This section looks for a band gap of 3.625 eV, within 0.100 eV, among 13 crystals of space group C2 that contain oxygen. We compute the band gap of each candidate separately, with LDA in the unnamed plane-wave code.

The following table lists the formation energy of the candidates. All values come from earlier calculations.

| candidate | formation energy (eV/atom) |
|---|---|
| Li2SN2O5 | -1.07 |
| LaYNb2O8 | -3.49 |
| LaScTaNbO8 | -3.45 |
| Li2TaNbO6 | -2.88 |
| LaNb2AlO8 | -3.16 |
| Cu2SeO | -0.36 |
| LaScTa2O8 | -3.49 |
| Li2S5N2O | -0.33 |
| BaSr2Co3O6 | -1.93 |
| LaLuNb2O8 | -3.46 |
| LaScNb2O8 | -3.40 |
| Li2S3N2O3 | -0.68 |
| Ba2SrCo3O6 | -1.92 |

For crystals of space group C2 that contain oxygen, a higher formation energy mostly goes with a smaller band gap. The search uses this trend to pick candidates.

Li2SN2O5 is calculated first. It gives 1.196 eV. The value falls short of the target. A lower formation energy is called for. Li2TaNbO6 has -2.88 eV/atom and gives 3.696 eV. With 3.696 eV, Li2TaNbO6 meets the target. The search ends after two runs.